Screening films with (110) faces that contain tellurium by ionisation energy

An ionisation energy of 4.5 eV is wanted, within 0.1 eV. The candidates are 11 films with (110) faces that contain tellurium. Each is calculated in turn, with PBEsol in the unnamed code.

Earlier work provides mean nearest-neighbour distance for each candidate, as listed in the following table.

```
candidate          crystal structure                     film  mean nearest-neighbour distance (Å)
ReMoTe2S2(110)                  Imm2                   10.1 Å                                2.450
Hg5Te3Se2(110)                     –  12 Å, Se at the surface                                2.705
Hg5Te3S2(110)                      –   12 Å, S at the surface                                2.656
CdPb4Te5(110)                   I4/m                   21.2 Å                                3.020
Mg5Zn5Te6Se4(110)                  –  11 Å, Se at the surface                                2.540
MgZnTe2(110)                   I-42d                    6.7 Å                                2.621
PtSnTe4(110)                       –  11 Å, Pt at the surface                                2.690
BeTe(110)                zinc blende                    5.9 Å                                2.378
Cd2TeSe(110)                       –   9 Å, Se at the surface                                2.656
SrCaTe2(110)                  P4/mmm                   16.2 Å                                3.181
ZnTe(110)                zinc blende                   10.7 Å                                2.591
```

The choice is guided by earlier results for films with (110) faces that contain tellurium. In these, a larger mean nearest-neighbour distance mostly went with a lower ionisation energy.

The first choice is ZnTe(110), with a result of 5.1 eV. This is too high. So a crystal with a larger mean nearest-neighbour distance is taken next: CdPb4Te5(110), with 3.020 Å. It gives 4.5 eV. The crystal sought has therefore been found.